### Determination of the biaxial strain in the (100) plane at which Al4GaSb5 (Imm2) attains a target volume per atom

It was to be determined at which biaxial strain in the (100) plane the volume per atom of Al4GaSb5 (Imm2) comes to 29.8 Å³ within 0.1 Å³. Calculations were performed with VASP at the PBEsol level. The accessible settings are restricted to -0.75, 0, +0.75 and +1.5 %, and no runs are possible at any other value.

At +0.75 %, a value of 29.5 Å³ was obtained in the first run. A value that is too low has been obtained up to this point. Since stretching a crystal usually gives it more volume, the setting +1.5 % is selected next, and the result is 29.8 Å³. The target of 29.8 Å³ is thus met within the tolerance, and the search is ended after two runs.